On the dependence of the volume per atom of LiI (rock salt) on pressure

At which pressure does the volume per atom of LiI (rock salt) reach 25.41 Å³, within 0.10 Å³? Calculations with r2SCAN+D3(BJ) in GPAW are used to answer this. Calculations are available at 0, 1, 2 and 3 GPa and at no other settings.

Starting at 3 GPa gives a value of 23.90 Å³. The value so far is too low. Since pressure lowers the volume per atom, the next setting is 2 GPa, which gives 24.62 Å³. Fitting a straight line to the last two runs gives an estimate of about 0.9 GPa for the target. With 1 GPa as the nearest available setting, the result is 25.47 Å³. Here the result agrees with the target of 25.41 Å³ to within the tolerance, and the search closes after three runs.